**Matching a target lattice parameter c in GeSnF4 (P2_1) by varying the pressure**

The task is set for GeSnF4 (P2_1). At which pressure does its lattice parameter c come to 8.04 Å, within 0.01 Å? Calculations with rVV10 in the unnamed code are used to answer this. Calculations can be carried out at 0, 1, 2 and 3 GPa, and at no other settings.

The starting point is 2 GPa. There, 7.89 Å is found. 1 GPa is chosen next. The reason is that the current value is too low and pressure usually shortens the lattice parameters. The run at 1 GPa gives 7.96 Å.

By a linear estimate, about −0.1 GPa is needed. This is rounded to 0 GPa. There, 8.04 Å is obtained. The target of 8.04 Å is therefore reached within the tolerance. The search stops here.

The following table shows all runs described so far. Earlier runs are placed first.

| pressure (GPa) | c (Å) |
|---|---|
| 2 | 7.89 |
| 1 | 7.96 |
| 0 | 8.04 |